Among 10 crystals that contain iodine, a crystal with a minimum direct gap of 0.66 eV, within 0.10 eV, is sought. Each candidate is calculated in turn with LDA using GPAW. The geometries used here had been relaxed with rVV10.

The candidates and their known mean atomic mass are as follows.

| candidate | mean atomic mass (u) |
|---|---|
| Ga2PI (P3m1) | 74.33 |
| H3CI (P2_1/c) | 28.39 |
| YPbAsI2 (P-6m2) | 124.97 |
| GeH9C3I (P2_1/m) | 17.47 |
| LuPbAsI2 (P-6m2) | 142.18 |
| InBiI2Br4 (P1) | 112.15 |
| ScPbAsI2 (P-6m2) | 116.18 |
| PbH9C3I (P2_1/m) | 27.09 |
| Ge3SnI8 (R-3m) | 112.65 |
| SnH9C3I (P2_1/m) | 20.77 |

Among crystals that contain iodine, those with a higher mean atomic mass have mostly had a smaller minimum direct gap in earlier results, and the search uses this as a guide.

Candidate 1 is ScPbAsI2, and the result is 0.89 eV.

Since the value exceeds the target, a crystal with a higher mean atomic mass is chosen next. This is YPbAsI2, at 124.97 u, which gives 0.66 eV.

This lies inside the tolerance, which identifies this crystal as the one sought.